**Picking out one of the crystals that contain germanium with a given longitudinal speed of sound**

Here there are 12 crystals that contain germanium, and the goal is the one whose longitudinal speed of sound comes to 6.34 km/s, within 0.09 km/s. Each candidate is calculated separately with HSE06, using the unnamed code. Here is the volume per atom for each candidate, taken from earlier calculations:

| candidate | structure | volume per atom (Å³) |
|---|---|---|
| Ti2NiPtGe2 | P-4m2 | 16.06 |
| GeO2 | I-42d | 16.56 |
| WMoSiGe3 | Amm2 | 14.49 |
| TaRuGe | P-6m2 | 15.13 |
| Ti4NiPt3Ge4 | P-43m | 16.73 |
| IrGe | Pnma | 15.33 |
| SrCuPdGe2 | I-4m2 | 19.36 |
| W2SiGe3 | Amm2 | 14.54 |
| ZnGeP2 | P-4m2 | 20.07 |
| CdGeSe2 | P4/mmm | 22.54 |
| Zr3TiNi4Ge4 | P-43m | 16.16 |
| Ge5SnN8 | Pm | 12.97 |

Among earlier results for crystals that contain germanium, those with a larger volume per atom mostly have a lower longitudinal speed of sound, so that is what guides the choice here.

1. Our first pick is SrCuPdGe2. It comes out at 4.35 km/s.
2. Since that is too low, WMoSiGe3, with a smaller volume per atom of 14.49 Å³, is next. Result: 6.61 km/s.
3. A straight line through the last two results puts the target at a volume per atom of about 15.07 Å³. Among the candidates left, TaRuGe comes nearest with 15.13 Å³, and it gives 5.42 km/s.
4. The value is too low. The next choice is therefore W2SiGe3, which has a smaller volume per atom of 14.54 Å³, and its result is 6.21 km/s.

So here is where the search ends up. Going by the results so far and the rule we used to steer it, the crystal we want should have its volume per atom somewhere between 14.49 Å³ and 14.54 Å³, but none of the untried candidates falls in that window. After four runs, the closest we got was the value of W2SiGe3, at 6.21 km/s.